Calculations with r2SCAN+D3(BJ) in VASP 6.6.1 are used to find the biaxial strain in the (001) plane at which ZrBr4 (P2/c) has a volume per atom of 33.98 Å³, within 0.10 Å³. Only the settings -3, -1.5, 0, +1.5 and +3 % are available for runs.

A first run is made at 0 % and gives 32.50 Å³.

Because stretching a crystal usually gives it more volume, and the value so far is too low, the search was moved to +1.5 %. A value of 33.26 Å³ was found.

A straight line through the last two runs reaches the target at about +2.9 %. The nearest available setting, +3 %, gives 34.04 Å³.

The target of 33.98 Å³ is met at +3 %, with 34.04 Å³, after three runs.